Among 10 crystals that contain iron, one with a net spin moment per atom of 0.86 μB within 0.06 μB is sought. Candidates are calculated one after another using PBE in FLEUR. From earlier calculations, the candidates have the following values of density of states near the Fermi level.

| candidate | DOS within 0.2 eV of the Fermi level (states/eV per atom) |
|---|---|
| FeCoCl2F2 (Cmmm) | 0.554 |
| AlFe2Co (P4/mmm) | 0.840 |
| Fe3Si (Fm-3m) | 0.756 |
| FeCo7 (Pmm2) | 0.960 |
| ZnFe3N (Pm-3m) | 0.972 |
| MnFeNi6 (Fm-3m) | 0.738 |
| FeBC (P6_3mc) | 0.417 |
| MnFeB8 (C2/m) | 0.129 |
| FeCo (P2_1/m) | 0.859 |
| FeN (NiAs type) | 0.550 |

In earlier work on crystals that contain iron, crystals with a higher density of states near the Fermi level were mostly found to have a larger net spin moment per atom. The search uses this tendency to select candidates. The search begins with MnFeB8, whose net spin moment per atom comes out as 0.05 μB. As the result falls short of the target, the next candidate has a higher density of states near the Fermi level. This is FeBC, at 0.417 states/eV per atom, which gives 0.88 μB. This crystal is therefore the one sought, and the search ends.